Which of 14 crystals of space group P4/mmm has a density of 5.724 g/cm³, within 0.300 g/cm³? To answer this, the density is calculated with MACE-MPA-0 in MACE for one candidate after another.

Below is a table of the candidates and their known mean atomic mass.

| candidate | mean atomic mass (u) |
|---|---|
| ZnCr2Ni3 | 57.58 |
| Al5Ni4Pt | 56.48 |
| ZrHfGe2O6 | 51.10 |
| Ba2TaPbO6 | 75.88 |
| Ta2NbCo9 | 82.10 |
| Fe3Co4Ni5 | 58.06 |
| Mn2FeSnC | 59.29 |
| Ca2SeO | 43.78 |
| GaPb2SbO6 | 70.19 |
| K3Ta2NbS9 | 57.38 |
| Hf2TiPb3O9 | 78.03 |
| CoW | 121.39 |
| LiLaSn2O6 | 47.93 |
| BaTiSO2 | 49.85 |

Since earlier results for crystals of space group P4/mmm mostly pair a higher mean atomic mass with a higher density, the mean atomic mass of each candidate serves as a guide to its density. First, Al5Ni4Pt is calculated, giving 7.497 g/cm³. Since the value is too high, the next choice is Ca2SeO, with a lower mean atomic mass of 43.78 u. The result is 3.484 g/cm³. A linear estimate puts the target at a mean atomic mass of about 50.87 u. Of the remaining crystals, ZrHfGe2O6 comes closest with 51.10 u, and its calculation gives 6.011 g/cm³. This crystal meets the requirement, and the search ends here.